**Search among crystals of space group P3m1 for a given band gap**

Target: a band gap of 3.745 eV ± 0.080 eV. Candidates: 13 crystals of space group P3m1. Method: G0W0@LDA, ABINIT, one candidate per run. Before these calculations, all structures were relaxed with PBE. Below is the known mean atomic mass of every candidate.

```
candidate  mean atomic mass (u)
CaBe2CS                    20.4
GaInP2                     61.6
InBN2                      38.4
CdZnS2                     60.5
NaBiTeSe                  109.6
Ga2InP3                    57.9
Al2InAs3                   65.6
Mg3Se2S                    43.8
MgSiN2                     20.1
AlGaInP3                   50.7
ScInPN                     51.2
CaGaGeH                    45.9
InAlN2                     42.5
```

Earlier work on crystals of space group P3m1 shows that a higher mean atomic mass is mostly found together with a smaller band gap, and this is used to direct the search.

The first candidate is NaBiTeSe, and its band gap comes out at 1.461 eV. Since the value lies below the target, Mg3Se2S is chosen for its lower mean atomic mass of 43.8 u. Its result is 3.708 eV. The result matches the target of 3.745 eV, so this crystal is the one looked for, found after two runs.